The aim here is to find the biaxial strain in the (010) plane at which the strain normal to the plane of Si11Ge5 (Pm) reaches -0.66 %, within 0.10 %. This is done with calculations using Tersoff in LAMMPS. Only a fixed set of settings is available for the runs, namely -2, -1, +1 and +2 %.

A first run is made at -2 %, and it gives 1.25 %.

Because a crystal that is stretched in a plane usually gets thinner across it, and the value at this point is too high, it makes sense to move to +1 %. This run gave -0.62 %. This meets the target: at +1 %, the value is -0.62 %, after two runs in total.